**Searching among crystals that contain cadmium for a given Young's modulus**

Here the question is which crystal among 10 crystals that contain cadmium reaches a Young's modulus of 150.9 GPa, within 2.0 GPa. We calculate the Young's modulus candidate by candidate with SevenNet-l3i5+D3(BJ) in SevenNet 0.13.0. The table below lists the formation energy of every candidate, taken from earlier calculations.

| candidate | structure | formation energy (eV/atom) |
|---|---|---|
| Mg3Cd3Se2S4 | Cm | −1.01 |
| MgHf2CdO6 | R3 | −2.91 |
| Mg4ZnCdTe6 | Cm | −0.66 |
| Na3Li3CdBr8 | C2/m | −1.62 |
| LiCd5O3F5 | R3m | −1.77 |
| MgCd2HgSe4 | Cm | −0.61 |
| Mg3CdO4 | P-43m | −2.25 |
| MgZn2Cd3Te6 | P3m1 | −0.43 |
| Zn4CdS5 | R3m | −0.82 |
| CdPdO3 | Cc | −0.45 |

For crystals that contain cadmium, earlier results suggest that a higher formation energy mostly goes with a lower Young's modulus. This trend helps us decide which candidate to try next. We begin the search with Mg3CdO4, obtaining a Young's modulus of 94.0 GPa. Too low. A crystal with a lower formation energy should bring us closer, so we try MgHf2CdO6 with −2.91 eV/atom, which gives 151.1 GPa. This is the crystal we wanted, found after two runs.